# A search by density among crystals that contain selenium

We search 14 crystals that contain selenium for one whose density equals 5.862 g/cm³ within 0.200 g/cm³. Each candidate in turn gets a calculation with rev-vdW-DF2 in CP2K.

The known mean atomic mass of all candidates appears in the following table.

| candidate | mean atomic mass (u) |
|---|---|
| GeBi2Te2Se2 (Imm2) | 129.10 |
| ReW3Se6S2 (P3m1) | 106.31 |
| In4Se3S (P3m1) | 91.03 |
| ZrSe2 (CdI2 type) | 83.06 |
| TiWSe4 (Pmma) | 91.27 |
| W2Sn2SeS7 (Cm) | 75.71 |
| Zn4SeS3 (P-43m) | 54.58 |
| TiSeS (C2/m) | 52.97 |
| WSeS (Cm) | 98.29 |
| HfTaSe4 (P-6m2) | 112.55 |
| HfTiSe2S2 (P3m1) | 74.74 |
| TiSnSe2S2 (P3m1) | 64.77 |
| ReWSe2S2 (P-6m2) | 98.69 |
| NbMo3Te6Se2 (Cm) | 108.69 |

Earlier results for crystals that contain selenium guide the search. In these crystals, the density is mostly higher when the mean atomic mass is higher.

1. Starting with ReW3Se6S2, we find a density of 8.835 g/cm³.
2. Since the value is too high, we choose TiSnSe2S2, with a lower mean atomic mass of 64.77 u. The calculation gives 4.672 g/cm³.
3. A linear estimate gives a mean atomic mass of about 76.64 u. W2Sn2SeS7 comes nearest among the remaining candidates, with 75.71 u, and its result is 5.761 g/cm³.

The crystal thus fulfils the condition, and the search ends after three runs.